**Pressure required for a target band gap of Mg2SiO4 (I4/mmm)**

The pressure is sought at which Mg2SiO4 (I4/mmm) has a band gap of 3.742 eV within 0.020 eV. Each run is a PBE calculation in FLEUR MaX-R8.1. The accessible settings are limited to 0, 2.5, 5 and 10 GPa.

First run: 0 GPa, with 3.531 eV.

The first run used an extreme setting and gave a value that is too low, which leaves settings on one side only. The next is 5 GPa, giving 3.747 eV.

The result is within the tolerance, so the search stops here, after two runs.